## Which of the crystals of space group Fm-3m has the wanted net spin moment per atom?

Consider 15 crystals of space group Fm-3m. Using PBE+U in VASP 6.6.1, we calculate the net spin moment per atom candidate by candidate until one reaches 0.514 μB within 0.030 μB.

Earlier calculations give the volume per atom of each candidate, as listed in the table below.

| candidate | volume per atom (Å³) |
|---|---|
| Zr3CoO4F6 | 11.3 |
| Zr3MnO4F6 | 11.4 |
| Rb2CrAgF6 | 17.0 |
| Ba2FeMoO6 | 13.4 |
| Ba2VMnO6 | 12.9 |
| Gd3Ni8Sb4 | 17.0 |
| Mn2In6PtO8 | 16.2 |
| CrTl2AgF6 | 17.0 |
| K2NaFeF6 | 15.1 |
| Eu3Pd20Si6 | 16.6 |
| Ba2TaFeO6 | 13.7 |
| V3SnO4F6 | 10.1 |
| Eu3Ag8Pd12P6 | 17.7 |
| K2CoNiF6 | 13.7 |
| Sr2NiAsO6 | 12.0 |

Among crystals of space group Fm-3m, earlier results show that a larger volume per atom mostly goes with a larger net spin moment per atom. This trend helps us decide which candidate to try next.

Beginning with Sr2NiAsO6, we find 0.000 μB. This is too low, so we turn to a crystal with a larger volume per atom: K2NaFeF6, whose volume per atom is 15.1 Å³. It gives 0.500 μB. The result meets the condition, so this is the crystal sought, found after two runs.